Among 10 crystals that contain palladium, which one reaches a degree of spin polarisation near the Fermi level of 43.27 %, within 2.00 %? We calculate the degree of spin polarisation near the Fermi level with PBEsol in GPAW 26.7.0, candidate by candidate.

For each candidate, earlier calculations provide the volume per atom. These values are collected below.

| candidate | structure | volume per atom (Å³) |
|---|---|---|
| FePd2Ir | Heusler | 14.1 |
| Fe3Co2Pd | P4/mmm | 11.8 |
| FePd3 | Pmmm | 14.0 |
| FeCo2Ni4Pd | P-4m2 | 11.1 |
| FeCoPd2 | Pmmm | 13.0 |
| CoPd | NiAs type | 12.8 |
| TiFePd6 | P4/mmm | 14.3 |
| MnInNiPd | F-43m | 14.6 |
| MnCoNiPd | P4mm | 12.3 |
| NiPd | P4/nmm | 12.6 |

Among crystals that contain palladium, a larger volume per atom mostly goes with a lower degree of spin polarisation near the Fermi level. Earlier results show this. It guides which candidate to try next. Starting with FeCoPd2, we obtain 70.70 %. Too high. The next choice is TiFePd6, whose volume per atom is larger, at 14.3 Å³. Its result is 18.63 %. The linear estimate from the last two results is a volume per atom of about 13.7 Å³. Among the remaining candidates, FePd3 is nearest, with 14.0 Å³. The result is 42.54 %. That crystal meets the target of 43.27 %. The search ends after three runs.